We search among 12 crystals that contain gallium for a crystal with a formation energy of -0.762 eV/atom, within 0.080 eV/atom. We calculate the formation energy for one candidate at a time with SevenNet-0 in SevenNet 0.13.0. The table below gives the volume per atom of every candidate from earlier calculations.

| candidate | volume per atom (Å³) |
|---|---|
| LuAlGa2O6 (R3) | 10.482 |
| Zr2GaC (P6_3/mmc) | 17.401 |
| ScGaN2 (P-4m2) | 13.214 |
| AlGaIn2As4 (P3m1) | 26.598 |
| CaScGaC2 (P-4m2) | 16.315 |
| Ga2In2As3P (R3m) | 25.812 |
| GaAlSb2 (P-4m2) | 30.207 |
| AlGaSbP (R3m) | 25.303 |
| Na2AlGaO4 (Pc) | 13.206 |
| Sc2AlGaN4 (P2/m) | 10.410 |
| YScGa2N4 (Cm) | 11.690 |
| GdGa3O6 (C2/m) | 12.945 |

Earlier results for crystals that contain gallium show that those with a larger volume per atom mostly have a higher formation energy, and this guides the choice of candidates. Our first calculation, for GaAlSb2, gives -0.167 eV/atom. Since the result is too high, the next candidate has a smaller volume per atom. Ga2In2As3P (25.812 Å³) gives -0.273 eV/atom. This is too high, so we turn to a crystal with a smaller volume per atom: AlGaSbP, with a volume per atom of 25.303 Å³, gives -0.263 eV/atom. Against expectation, the result for AlGaSbP is further from the target, so the volume per atom gives only partial guidance. We keep searching. To bring the value down, we move to Zr2GaC, which has a smaller volume per atom (17.401 Å³). Its result is -0.756 eV/atom. This makes it the crystal sought, and the search stops here.